Screening crystals of space group P3m1 for a target mean nearest-neighbour distance

The question was which of these 9 crystals of space group P3m1 has a mean nearest-neighbour distance of 1.909 Å, give or take 0.030 Å. I ran the candidates one by one with LDA in GPAW. These are the known mean atomic masses of the candidates:

| candidate | mean atomic mass (u) |
|---|---|
| Si5Ge2Pb5 | 110.1 |
| ReMoSe2S2 | 84.0 |
| MgZn2SeS2 | 49.7 |
| MoSiC2 | 37.0 |
| MgCd2Te3 | 105.3 |
| TiSi3C4 | 22.5 |
| AlInSbAs | 84.6 |
| CaAlSiH | 24.0 |
| Al2InAs2P | 58.3 |

For crystals of space group P3m1, earlier results show a clear trend. A higher mean atomic mass usually means a larger mean nearest-neighbour distance. So I picked candidates with that in mind. First up was CaAlSiH. The result was 2.077 Å. The result was above the target. So I went to a lower mean atomic mass and chose TiSi3C4 (22.5 u). That gave 1.890 Å. This one fits, so I stopped here.